This section asks which biaxial strain in the (001) plane gives GaAlN2 (P-4m2) a minimum direct gap of 2.549 eV, within 0.008 eV, and answers it with RPBE calculations in ABINIT 10.8.3. Calculations can be done at -2, -1, 0, +1 and +2 % and at no other setting.

The search begins at 0 %, with a result of 2.508 eV. This is too low, and one run does not show which way to go, so a second run is made at -1 %. It gives 2.550 eV. This agrees with 2.549 eV to within the tolerance, and the search is complete.